**Locating the strain along [1-100] under uniaxial stress that yields a desired mean nearest-neighbour distance for ZrWC2 (P-6m2)**

Using SevenNet with SevenNet-0, we search for the strain along [1-100] under uniaxial stress that brings the mean nearest-neighbour distance of ZrWC2 (P-6m2) to 2.2587 Å within 0.0006 Å. The accessible settings are restricted to -1.2, 0, +1.2 and +2.4 %.

A first calculation at 0 % returns 2.2541 Å.

+2.4 % is chosen next because the value is too low and stretching a crystal usually moves its atoms apart. This run gives 2.2584 Å. The search is complete after two runs, since this value matches the target within the tolerance.